Finding a crystal with a chosen density of states near the Fermi level among films with (111) faces

Calculations with PBEsol in SIESTA are used to find which of 14 films with (111) faces reaches a density of states near the Fermi level of 1.4 states/eV per atom, within 0.1 states/eV per atom. We go through the candidates one by one. Earlier calculations give the mean nearest-neighbour distance of each candidate. The table below lists these values.

\begin{tabular}{lrrr}
\hline
candidate & crystal structure & film & mean nearest-neighbour distance (Å) \\
\hline
PdSe2(111) & Pa-3 & 7.2 Å & 2.52 \\
In2Pt(111) & antifluorite & 7.5 Å & 2.77 \\
LaMgPt2(111) & – & 9 Å, Pt at the surface & 2.77 \\
LiCd(111) & Fd-3m & 11.5 Å & 2.78 \\
Ni2Pd3(111) & – & 11 Å, Ni at the surface & 2.57 \\
Ru(111) & – & 13 Å, Ru at the surface & 2.61 \\
Co2Pd3(111) & – & 11 Å, Co at the surface & 2.56 \\
Au2Pd3(111) & – & 11 Å, Au at the surface & 2.74 \\
Sn(111) & fcc & 11.2 Å & 3.32 \\
Ni(111) & fcc & 14.0 Å & 2.43 \\
PdRu2(111) & – & 13 Å, Pd at the surface & 2.61 \\
Cd(111) & – & 13 Å, Cd at the surface & 3.08 \\
Nb(111) & bcc & 9.4 Å & 2.69 \\
Pd(111) & – & 11 Å, Pd at the surface & 2.73 \\
\hline
\end{tabular}

We can make use of earlier results for films with (111) faces. In those, the mean nearest-neighbour distance and the density of states near the Fermi level mostly move in opposite directions, so a larger mean nearest-neighbour distance points to a lower density of states near the Fermi level.

First in line is Au2Pd3(111). The calculated density of states near the Fermi level is 1.2 states/eV per atom. That is too low, so next we pick a crystal with a smaller mean nearest-neighbour distance: Nb(111), at 2.69 Å. It gives 1.4 states/eV per atom. That is close enough to 1.4 states/eV per atom, and the search ends with this crystal.